# Finding the pressure that gives a target lattice parameter a for Al6CuIr (P-6m2)

For Al6CuIr (P-6m2), I searched for the pressure that gives a lattice parameter a of 4.277 Å within 0.004 Å, using optB88-vdW in CP2K 2026.2. Only 0, 1.5, 3 and 6 GPa can be run, and nothing in between.

At 0 GPa the result is 4.349 Å. The value so far is too high. Since pressure usually shortens the lattice parameters, the next setting to try is 3 GPa, which gives 4.312 Å. A straight line through the last two runs hits the target at about 5.8 GPa. The nearest available setting is 6 GPa, which gives 4.279 Å. That is within the tolerance of the target, so the search stops here after three runs.